For Co3Ni3Cu2 (Pmm2), we seek the biaxial strain in the (100) plane that yields a volume per atom of 10.68 Å³ to within 0.03 Å³, by means of PBEsol calculations in VASP. No settings other than -1, 0, +1 and +2 % were included in the calculations.

The first calculation, at 0 %, gives 10.62 Å³.

The present value is too low. Because stretching a crystal usually gives it more volume, the appropriate next setting is +1 %, and this yields 10.76 Å³. Although the results for the adjacent settings 0 % and +1 % enclose the target of 10.68 Å³, neither is sufficiently close. The search therefore ends without a match, the best result being 10.62 Å³ for 0 %. Interpolating linearly gives an estimate of roughly +0.4 %.